Finding the strain along [100] under uniaxial stress that gives V2Al5 (P4/mbm) a chosen transverse strain

The transverse strain of V2Al5 (P4/mbm) is to be brought to −0.11 %, within 0.02 %, by choosing the strain along [100] under uniaxial stress. MACE-MPA-0 calculations in MACE 0.3.16 are used. Calculations are available only at -1, -0.5, +0.5 and +1 %.

The first run is made at −1 %. The result is 0.21 %. The result so far was too high. Since a crystal that is stretched in one direction usually shrinks across it, the next run used −0.5 %. It gave 0.10 %. By a linear estimate, the target lies at about +0.45 %. The run is made at +0.5 %, the nearest possible setting. It yields −0.10 %. This is close enough to the target. The search took three runs in all.